Question: at which share of Sb replaced by As does the lattice parameter c of AlGaIn2Sb4 (Pmm2) reach 5.997 Å, within 0.020 Å? Calculations with MACE-MPA-0 in MACE 0.3.16 are used to answer it. Runs are available only at 0, 25, 62.5, 87.5 and 100 %.

The first run, at 62.5 %, gives 6.183 Å. A second point is needed to find the direction, as the value is too high. At 25 % it is 6.327 Å. The value moved away from the target. At 87.5 %, on the other side, it is 6.058 Å. Not far enough yet. At 100 %, one step further, the result is 6.001 Å. This lies within tolerance of the target of 5.997 Å, and the search ends after four runs.